## Biaxial strain in the (010) plane as a means of adjusting the volume per atom of Sb3O7F (Cmmm)

The aim was to find the biaxial strain in the (010) plane that brings the volume per atom of Sb3O7F (Cmmm) to 12.6 Å³, within 0.1 Å³. The calculations used PBE in VASP. The calculations are limited to -1, 0, +1 and +2 %.

At -1 %, the first calculation gave 12.2 Å³.

So far the result is too low. It is known that stretching a crystal usually gives it more volume. The search therefore moves to +1 %. There the value is 12.7 Å³.

This lies within the tolerance of the target value. No further runs are needed.

From interpolation between the runs, exactly 12.6 Å³ corresponds to about +0.60 %.